From a set of 10 crystals that contain germanium, a crystal with a Debye temperature of 310.6 K (tolerance 10.0 K) is sought. The calculations are carried out with PET-OMat-S in UPET, for one candidate at a time.

Earlier calculations provide the volume per atom for every candidate, as given in the following table.

| candidate | volume per atom (Å³) |
|---|---|
| Nb2GeS (Imm2) | 16.872 |
| Hf3Ge (Pm-3n) | 20.105 |
| WMoSi2Ge2 (P4mm) | 14.490 |
| Mg8SiGe3 (Pm-3m) | 21.816 |
| RbGeBr3 (cubic perovskite) | 34.731 |
| CoRu3Si3Ge (Pm) | 13.556 |
| ZnRhIrGe (F-43m) | 14.092 |
| Mo10Si3Ge3 (Fmm2) | 14.858 |
| Co2AuPdGe4 (Pm) | 15.459 |
| NbWSi3Ge (P4mm) | 14.634 |

Earlier results for crystals that contain germanium show that those with a larger volume per atom mostly have a lower Debye temperature. This trend guides the choice of the next candidate.

1. For the first candidate, CoRu3Si3Ge, the calculation yields 477.1 K.
2. With the value too high, Mg8SiGe3 is chosen next for its larger volume per atom of 21.816 Å³. The calculation returns 447.3 K.
3. Too high, so RbGeBr3 is tried next, with a larger volume per atom of 34.731 Å³. Its result is 172.2 K.

The search ends here without a match. Judging by the results obtained so far and by the rule that guided the search, the crystal sought should have a volume per atom between 21.816 Å³ and 34.731 Å³, yet none of the candidates not yet computed falls within that interval. The closest value found was that of Mg8SiGe3, at 447.3 K.